## Screening crystals of two elements for a wanted density

Which of 13 crystals of two elements has a density of 5.732 g/cm³, within 0.200 g/cm³? To answer this, candidates are calculated one after another with revTPSS in VASP. For every candidate, the mean atomic mass is known beforehand, as shown below.

```json
[
  {"candidate": "SnC", "structure": "zinc blende", "mean atomic mass (u)": 65.36},
  {"candidate": "AlSb", "structure": "R-3m", "mean atomic mass (u)": 74.37},
  {"candidate": "PbTe", "structure": "rock salt", "mean atomic mass (u)": 167.40},
  {"candidate": "CaPb3", "structure": "Cu3Au type", "mean atomic mass (u)": 165.42},
  {"candidate": "HfS", "structure": "WC type", "mean atomic mass (u)": 105.28},
  {"candidate": "ScGa2", "structure": "P6/mmm", "mean atomic mass (u)": 61.47},
  {"candidate": "NaBi3", "structure": "Cu3Au type", "mean atomic mass (u)": 162.48},
  {"candidate": "NbO2", "structure": "rutile", "mean atomic mass (u)": 41.63},
  {"candidate": "Mg2Sn", "structure": "P6_3/mmc", "mean atomic mass (u)": 55.77},
  {"candidate": "TaAl2", "structure": "fluorite", "mean atomic mass (u)": 78.30},
  {"candidate": "FePd", "structure": "CsCl type", "mean atomic mass (u)": 81.13},
  {"candidate": "MnMo", "structure": "CsCl type", "mean atomic mass (u)": 75.44},
  {"candidate": "Ca3In", "structure": "Fm-3m", "mean atomic mass (u)": 58.76}
]
```

For crystals of two elements, earlier results show that a higher mean atomic mass mostly goes with a higher density, and the choice of candidates followed this trend.

We start with HfS, which gives a density of 10.388 g/cm³.

Because this is too high, we move to a lower mean atomic mass and calculate NbO2, whose mean atomic mass is 41.63 u. This gives 5.666 g/cm³.

The result for NbO2, 5.666 g/cm³, is close enough to 5.732 g/cm³, and the search ends here.